This section determines the biaxial strain in the (001) plane required for BaSrZr2O6 (Cmcm) to reach a volume per atom of 14.16 Å³ within 0.03 Å³. All runs were performed in VASP 6.6.1 at the r2SCAN level. Runs can be carried out at -1.6, -0.8, 0, +0.8 and +1.6 % and at no other settings.

An initial calculation at 0 % resulted in 14.43 Å³. It is known that stretching a crystal usually gives it more volume. Because the current value is too high, -0.8 % was chosen next, and it yielded 14.28 Å³.

A straight line through the last two runs reaches the target at about -1.44 %. The nearest available setting, -1.6 %, gave 14.14 Å³. This is within the tolerance of the target, and the search was ended after three runs.